Finding a suitable volume per atom among crystals that contain titanium

Among 15 crystals that contain titanium, the aim was to find one with a volume per atom of 15.56 Å³, within 0.20 Å³. Each candidate was calculated separately with PET-MAD-S 1.6 in UPET.

Before the search began, the mean atomic mass of each candidate was known. It is given below.

<table>
<tr><th>candidate</th><th>structure</th><th>mean atomic mass (u)</th></tr>
<tr><td>ZrTiSi4</td><td>P2/c</td><td>42</td></tr>
<tr><td>Ti3W5</td><td>Im-3m</td><td>133</td></tr>
<tr><td>ZrTiO4</td><td>Pmmm</td><td>34</td></tr>
<tr><td>TiCu</td><td>WC type</td><td>56</td></tr>
<tr><td>Ti2NbVSi8</td><td>C222</td><td>39</td></tr>
<tr><td>Ti2WMoC4</td><td>C2/m</td><td>53</td></tr>
<tr><td>HfTi2N3</td><td>I4/mmm</td><td>53</td></tr>
<tr><td>TiMoC2</td><td>R-3m</td><td>42</td></tr>
<tr><td>HfTiW2O8</td><td>Pmmm</td><td>60</td></tr>
<tr><td>TiTa2NbAl12</td><td>Pmmm</td><td>52</td></tr>
<tr><td>Ti2NbVN4</td><td>Cmmm</td><td>37</td></tr>
<tr><td>Zr2TiNbSi4</td><td>Pm</td><td>54</td></tr>
<tr><td>Zr2TiZn</td><td>P4/mmm</td><td>74</td></tr>
<tr><td>Ti2PtMoSi4</td><td>Pm</td><td>62</td></tr>
<tr><td>Hf2TiNiSi4</td><td>Pm</td><td>72</td></tr>
</table>

Earlier results showed a trend for crystals that contain titanium: those with a higher mean atomic mass mostly had a larger volume per atom. This guided which candidate was tried. For the first candidate, Ti2WMoC4, the volume per atom was 10.21 Å³. Since the result was below the target, I moved to a higher mean atomic mass and took Zr2TiZn (74 u). This gave 19.57 Å³. A linear estimate based on the last two results gave a mean atomic mass of about 65 u. The closest remaining candidate, Ti2PtMoSi4 at 62 u, gave 14.88 Å³. This was too low, so a crystal with a higher mean atomic mass was chosen next: Hf2TiNiSi4, whose mean atomic mass was 72 u. It gave 15.46 Å³. This was the crystal that was being looked for, so the search ended.